### Tuning the band gap of WTeS (R3m) by adjusting the pressure

Our target is a band gap of 0.48 eV for WTeS (R3m), within 0.01 eV, and the setting to vary is the pressure. Each run is an LDA calculation in GPAW. Any answer has to come from a short list, since runs are available at 0, 0.5, 1 and 2 GPa and nowhere in between.

At 0 GPa, the starting point, the result is 0.51 eV. The search began at an extreme setting, and the result came out too high. That leaves settings on one side only. Trying 1 GPa next gives 0.44 eV. Drawing a straight line through the two most recent results puts the target near 0.43 GPa. We run at 0.5 GPa, the closest setting on offer, and get 0.47 eV. That lies within the tolerance, and no further runs are needed.

The table that follows brings together every run mentioned so far, in the order in which it was made.

| pressure (GPa) | band gap (eV) |
|---|---|
| 0 | 0.51 |
| 1 | 0.44 |
| 0.5 | 0.47 |